The task is to find a crystal with a minimum direct gap of 3.63 eV, within 0.10 eV, among 9 crystals of space group I-42d. The minimum direct gap of each candidate is computed separately with HSEsol in VASP. All structures had been relaxed with PBEsol before these calculations were made. Each candidate's mean atomic mass, known in advance, is given below.

| candidate | mean atomic mass (u) |
|---|---|
| SnS2 | 61 |
| ZnSnSb2 | 107 |
| GeS2 | 46 |
| GaCuSe2 | 73 |
| SiS2 | 31 |
| LiGaSe2 | 59 |
| MgSiAs2 | 51 |
| KGaSe2 | 67 |
| InCuSe2 | 84 |

In earlier results for crystals of space group I-42d, crystals with a higher mean atomic mass mostly have a smaller minimum direct gap. This rule, which applies to crystals of space group I-42d, directs the search.

For InCuSe2, the first candidate, the calculation gives 0.67 eV. The result is below target, so a lower mean atomic mass is called for. SiS2 has 31 u and comes out at 4.03 eV. From the last two results, a linear estimate gives a mean atomic mass of roughly 37 u. Among the candidates left, GeS2 is nearest with 46 u. The result is 3.69 eV. The condition is satisfied, and the search is complete after three runs.